We looked for the biaxial strain in the (001) plane at which the maximum atomic spin moment of Mg3FeB8 (Cmmm) comes to 1.56 μB, allowing a tolerance of 0.02 μB. Each run used PBE in VASP. Calculations are available only at the following settings: 0, +0.5, +1 and +1.5 %.

The first run, at 0 %, gives 1.52 μB. The first run sat at one end of the available settings and its value came out too low. That leaves only the settings on one side, so the next run uses +1 %, which gives 1.75 μB. With the target bracketed by 0 % and +1 %, the next setting is +0.5 %, between them. The result is 1.62 μB. Neither 0 % nor +0.5 % gives a result within the tolerance, although these two neighbours enclose the target of 1.56 μB. A straight line between their results reaches the target near +0.20 %. The best available setting is 0 %, which gives 1.52 μB.

Each run discussed above appears in the table below, in the order it was performed.

```
strain (%)  max. spin moment of an atom (μB)
0                                       1.52
1                                       1.75
0.5                                     1.62
```